For Ni2Cu5 (C2/m), the biaxial strain in the (001) plane is to be found at which the volume per atom equals 11.397 Å³ to within 0.020 Å³. The question is answered by calculations with PW91, using SIESTA. No settings other than -3, -2, -1 and 0 % were considered in the calculations.

The value obtained in the first run, at 0 %, is 11.504 Å³.

The next run used −1 %, which gave 11.403 Å³. This setting was chosen on the side indicated by physics, since stretching a crystal usually gives it more volume and the preceding value was too high.

This value lies within the tolerance, so the search was concluded after two runs.